### Which of the crystals that contain manganese has the wanted mean nearest-neighbour distance?

This example searches 13 crystals that contain manganese for a mean nearest-neighbour distance of 1.462 Å, within 0.030 Å. Using VASP with SCAN, we calculate the candidates one by one. The mean atomic mass is already known for every candidate and is listed in the table below.

```
candidate,mean atomic mass (u)
MnTe (zinc blende),91.3
RbMnSb (P4/nmm),87.4
MnRh (CsCl type),78.9
MnPd (CsCl type),80.7
Mn2Ni9Pt (P4/mmm),69.4
MnFeNi9Pt (P4mm),69.5
KMnSb (P4/nmm),71.9
MnCoNi6 (R-3m),58.3
MnAu4 (I4/m),168.6
MnCO3 (R-3c),23.0
Mn2NiPtSb2 (P-62m),101.2
MnFe2Si (Heusler),48.7
MnFeCoNi9 (P4mm),58.2
```

In earlier results for crystals that contain manganese, the mean atomic mass and the mean nearest-neighbour distance have mostly risen together, so that a higher mean atomic mass usually means a larger mean nearest-neighbour distance. We follow this pattern when choosing the next candidate. We begin with RbMnSb. Its mean nearest-neighbour distance comes out as 3.071 Å. This is too high, so a crystal with a lower mean atomic mass comes next: MnCO3, with 23.0 u. It gives 1.466 Å. Since the result lies within the tolerance of the target, this is the crystal we were searching for.